This entry records the search for a crystal, among 12 crystals of three elements, with a band gap of 3.491 eV, within 0.100 eV. The band gap is calculated with DSH in the unnamed code, one candidate at a time. All structures used here were previously relaxed with r2SCAN. For all candidates, the mean atomic mass is available in advance, as shown below.

| candidate | mean atomic mass (u) |
|---|---|
| BiFeO3 (R3c) | 62.56 |
| CaWS4 (I4_1/a) | 58.69 |
| BeCd3S4 (I-42m) | 59.31 |
| BaSrO4 (Cmmm) | 48.16 |
| YScO3 (Pmn2_1) | 36.37 |
| Y7ScO12 (Pm) | 42.96 |
| YSc3O6 (Pmn2_1) | 31.98 |
| Ga2TeS2 (I4_1md) | 66.23 |
| BaWS4 (I4_1/a) | 74.90 |
| ZnGeO3 (R-3) | 37.20 |
| Ga2TeSe2 (I4_1md) | 85.00 |
| CdCN2 (R-3m) | 38.11 |

In earlier results for crystals of three elements, those with a higher mean atomic mass have, for the most part, a smaller band gap. The selection of candidates takes this into account.

The initial calculation, for ZnGeO3, returns 5.740 eV. With the value too high, Ga2TeS2 is chosen next for its higher mean atomic mass of 66.23 u. The calculation returns 3.539 eV. This lies within the tolerance around the target of 3.491 eV, so this crystal is the one sought. The search required two runs.